For BiAsPI (P3m1), we vary the pressure until the density matches 6.721 g/cm³ to within 0.020 g/cm³, calculated with PBE+D3 in CP2K 2026.2. Calculations are available only at 0, 0.5, 1 and 2 GPa.

At 2 GPa, the initial calculation yields 6.966 g/cm³. 1 GPa is chosen next because the value is too high and pressure raises the density. This run gives 6.812 g/cm³.

Linear estimation from the two latest runs gives about 0.41 GPa. The nearest available setting is 0.5 GPa, which returns 6.728 g/cm³. This lies within the tolerance, and the search ends after three runs.